Finding the biaxial strain in the plane normal to [001] that gives Cu3SbS4 (I-42m) a target volume per atom

This search looks for the biaxial strain in the plane normal to [001] that brings the volume per atom of Cu3SbS4 (I-42m) to 18.86 Å³ within 0.01 Å³, using the unnamed code with PBEsol. Calculations are possible at -2.25, -1.5, -0.75 and 0 %, and at no other settings.

To begin, we calculate at 0 %. The result is 18.95 Å³.

We know that stretching a crystal usually gives it more volume. With the current value too high, the workflow steps to -0.75 % and obtains 18.86 Å³.

Since the value is within the tolerance, the workflow stops at this point.